# The shear strain between [001] and [010] at which PtRu2 (C2/m) reaches a target mean nearest-neighbour distance

We look for the shear strain between [001] and [010] that brings the mean nearest-neighbour distance of PtRu2 (C2/m) to 2.5820 Å within 0.0020 Å, calculating with PBEsol in VASP 6.6.1. Within this protocol, a run can be made at each of 0, +2.25, +4.5 and +6.75 %, and at no setting outside this list.

The first run, at +2.25 %, gives 2.6036 Å.

A second run at +6.75 % is needed, as the value is too high and one point alone cannot show which way to go. It yields 2.5815 Å.

The result lies close enough to the target of 2.5820 Å, and the search stops after two runs.

For reference, interpolating between the runs gives about +6.65 % as the setting for exactly 2.5820 Å.